The question is at which pressure the lattice parameter c of HfWSe5 (I4mm) reaches 11.544 Å, within 0.050 Å. Calculations with PBE in GPAW answer it. Runs are available only at 0, 1, 2 and 3 GPa.

The first run, at 0 GPa, gives 12.164 Å.
The next run uses 1 GPa and gives 11.895 Å. This choice follows from the last result, which was too high, and from the fact that pressure usually shortens the lattice parameters.
By a linear estimate from the last two runs, the target lies at about 2.3 GPa. The next run is at 2 GPa, the closest setting. It gives 11.558 Å.
With this, the target is reached. Three runs were needed in total.

The table below lists all runs in the order in which they were made.

```
pressure (GPa)   c (Å)
0               12.164
1               11.895
2               11.558
```